The Debye temperature of crystals of space group C2/m that contain oxygen: looking for a match

Among 10 crystals of space group C2/m that contain oxygen, we are looking for one whose Debye temperature is 84.6 K, to within 20.0 K. Each candidate is calculated in turn with r2SCAN in the unnamed plane-wave code.

Earlier calculations provide the mean nearest-neighbour distance of every candidate, as listed here.

```
candidate,mean nearest-neighbour distance (Å)
Sc2InCu3O6,1.90
InAu7O4,2.07
Ca2MgHg3O6,2.05
Tl2CuAuO2,2.09
Li3Ag5O4,1.91
GeSn3O8,1.96
Si3GeO8,1.77
ZnCdHgO3,2.08
BaMg2Hg3O6,2.06
LaInCu2O4,1.93
```

Earlier results for crystals of space group C2/m that contain oxygen show that those with a larger mean nearest-neighbour distance mostly have a lower Debye temperature. We use this to guide the choice among the candidates.

We begin with Si3GeO8, which gives 1061.7 K.

We are too high, which points to a crystal with a larger mean nearest-neighbour distance. With 2.09 Å, Tl2CuAuO2 fits, and it gives 90.7 K.

So this crystal is the one we were searching for, and we can stop here.